The task was to set the pressure so that Ni3Pt (Cu3Au type) had a maximum zone-centre phonon frequency without LO shift of 269 cm⁻¹, within 1 cm⁻¹. Calculations with PBE in the unnamed code answered it. We could run the calculations at 0, 2, 4, 6 and 8 GPa and at no other settings.

The first run was at 6 GPa. It gave 264 cm⁻¹. This was too low. With one run only, the direction was unknown. A run at 8 GPa gave 269 cm⁻¹. That met the tolerance. The search was over after two runs.